## Share of Ca replaced by Ag as a means of setting the volume per atom of Ca (fcc)

This study seeks the share of Ca replaced by Ag that brings the volume per atom of Ca (fcc) to 17.8 Å³, within 0.6 Å³, by means of PBEsol calculations with Quantum ESPRESSO. Calculations could be carried out only at 0, 25, 50, 75 and 100 %.

At 50 %, the first result is 24.1 Å³. This value is too high, and since a single run does not indicate the direction of change, a second run is made at 75 %. It gives 19.7 Å³. The result approached the target without attaining it, and the next setting, 100 %, lies further on. It returns 16.7 Å³. Although 75 % and 100 % are neighbouring settings whose results enclose the target of 17.8 Å³, both remain outside the tolerance. The search therefore ends without a match. The closest result, 16.7 Å³, belongs to 100 %, and interpolation suggests that the target would be reached at about 91 %.